Which of 10 films with (010) faces has an ionisation energy of 5.16 eV, within 0.07 eV? To find out, I calculated the ionisation energy of the candidates one at a time with PBEsol in Quantum ESPRESSO.

The following table gives the band gap of the candidates, taken from earlier calculations.

```
candidate,crystal structure,film,band gap (eV)
Si2Ge3Sn(010),Imm2,"12.1 Å, H-capped",0.5
CaZnF4(010),Cmmm,10.6 Å,4.3
Bi2O3(010),P2_1/c,4.0 Å,3.1
Al2GaAsP2(010),Imm2,7.8 Å,1.1
Na2MnCl4(010),Pbam,5.9 Å,1.9
CaAl2O4(010),P2_1/m,9.4 Å,4.0
GaCuSeS(010),Cc,7.7 Å,1.3
Si6Ge3C(010),Cm,3.8 Å,0.7
KAgO2(010),P2_1/c,3.7 Å,1.3
Li2AgCl3(010),Immm,5.2 Å,3.1
```

In earlier results for films with (010) faces, the band gaps and ionisation energies mostly rise together, a larger band gap going with a higher ionisation energy. I used this when choosing among the candidates.

For KAgO2(010), the first candidate, the result was 3.88 eV.

That is too low, so I took a crystal with a larger band gap next: Bi2O3(010), with a band gap of 3.1 eV. It gave 5.33 eV.

Since this exceeds the target, I turned to a crystal with a smaller band gap, namely Na2MnCl4(010) (1.9 eV), and obtained 5.16 eV.

This is the crystal I was looking for, so the search ends here.